## Selecting from crystals of space group P-3m1 by maximum zone-centre phonon frequency without LO shift

Calculations with PBE in GPAW 26.7.0 are used to find which of 11 crystals of space group P-3m1 has a maximum zone-centre phonon frequency without LO shift of 734 cm⁻¹ to within 20 cm⁻¹, treating one candidate at a time. The table below gives the known mean atomic mass of every candidate.

```
candidate   mean atomic mass (u)
CaMn2Sb2                      79
RbLiCu2Te2                    79
BaMg2Bi2                     121
CuAuSn2                      124
MnCdTe2                      106
Mg2ZnO3                       27
GePb                         140
Cs2GaAgCl6                    66
Rb3I2Br                       98
Ca2HN                         24
MgSn2Se2S                     75
```

The choice of the next candidate is guided by earlier results for crystals of space group P-3m1, in which a higher mean atomic mass is mostly accompanied by a lower maximum zone-centre phonon frequency without LO shift.

1. The first calculation concerns CaMn2Sb2. Its maximum zone-centre phonon frequency without LO shift comes out at 222 cm⁻¹.
2. As the value is too low, a candidate with a lower mean atomic mass is selected, namely Ca2HN, with 24 u. Its result is 738 cm⁻¹.

This crystal is therefore the one sought, and the search ends here.